**Selection from crystals that contain gallium by transverse speed of sound**

This search targets a transverse speed of sound of 4.74 km/s, within 0.06 km/s, among 9 crystals that contain gallium. Each candidate is calculated separately with PET-MAD-S 1.6 in UPET 0.3.1. The table lists the volume per atom for every candidate, taken from previous calculations.

<table>
<tr><th>candidate</th><th>structure</th><th>volume per atom (Å³)</th></tr>
<tr><td>Ga2TeS2</td><td>I4_1md</td><td>25.871</td></tr>
<tr><td>Ga2CdS4</td><td>Ama2</td><td>22.969</td></tr>
<tr><td>AlGaIn2Bi2As2</td><td>Pmm2</td><td>30.086</td></tr>
<tr><td>Ga3In2Sb5</td><td>Imm2</td><td>31.255</td></tr>
<tr><td>Al2GaInP4</td><td>Pm</td><td>21.692</td></tr>
<tr><td>Ga3InSb4</td><td>P3m1</td><td>30.425</td></tr>
<tr><td>Al2GaInSb4</td><td>P3m1</td><td>30.682</td></tr>
<tr><td>ScAl3Ga2N6</td><td>Cm</td><td>11.357</td></tr>
<tr><td>GaBSbN</td><td>Pmn2_1</td><td>14.756</td></tr>
</table>

For crystals that contain gallium, a lower transverse speed of sound has mostly been found together with a larger volume per atom, and the selection relies on this.

For GaBSbN, the first candidate, the transverse speed of sound comes out as 3.55 km/s.

The result falls short of the target. We turn to ScAl3Ga2N6, whose volume per atom is smaller at 11.357 Å³, and obtain 4.78 km/s.

The search concludes with this crystal, which matches the target.